## A survey of crystals of space group Pc for a prescribed effective electron mass

Which of 14 crystals of space group Pc has an effective electron mass of 0.21 mₑ, to within 0.03 mₑ? To answer this, the effective electron mass is calculated with PBEsol in VASP for one candidate at a time. Earlier calculations provide the band gap for every candidate, as given in the following table.

```
candidate    band gap (eV)
AlGaInP3               1.3
NaLiB2O4               4.8
Cs2H2SeSO8             3.9
ZrGeO4                 3.5
ZnAg2SiSO3             0.7
AlGaInAs3              0.5
AlGaCu2Te4             0.5
NaIn2AgSe4             0.4
MgZnSi2N4              3.5
Al3InO6                3.5
ZnCd2HgS4              0.7
ScGaInN3               1.3
KH2Br2ClO              2.3
BaHg2Si2Se7            1.1
```

In earlier results for crystals of space group Pc, the band gap and the effective electron mass mostly rise together, those with a larger band gap having a larger effective electron mass. This serves as a guide to the choice. The first calculation, for AlGaCu2Te4, gives an effective electron mass of 0.07 mₑ. This result is too low, so a crystal with a larger band gap is taken next: BaHg2Si2Se7, with a band gap of 1.1 eV. It gives 0.25 mₑ. To lower the result, the search moves to a smaller band gap, selecting ZnAg2SiSO3 (0.7 eV). The value obtained is 0.23 mₑ. The result matches the target of 0.21 mₑ, so this crystal is the one sought.